Which of 10 crystals of space group P3m1 that contain phosphorus has a Debye temperature of 203.7 K, to within 9.0 K? The Debye temperature is calculated with MACE-MPA-0 in MACE, one candidate at a time.

For each candidate the mean nearest-neighbour distance has been calculated before, and the values are listed in the table.

```
candidate  mean nearest-neighbour distance (Å)
Al6As3P2N                               2.2982
AlIn2P3                                 2.4780
Al3AsP2                                 2.3905
Al3PN2                                  1.9733
In6As3P2N                               2.5145
In3SbAsP                                2.6728
GaAlP2                                  2.3845
BaZn2AsP                                2.6647
Ga6As3P2N                               2.3185
In3As2P                                 2.6289
```

Among crystals of space group P3m1 that contain phosphorus, a larger mean nearest-neighbour distance has mostly gone with a lower Debye temperature in earlier results, and this guides which candidate to try.

1. Starting with AlIn2P3, the calculation gives 332.8 K.
2. To bring the value down, we move to In3SbAsP, whose mean nearest-neighbour distance of 2.6728 Å is larger. Its result is 203.8 K.

This is the crystal we were looking for, so the search ends here.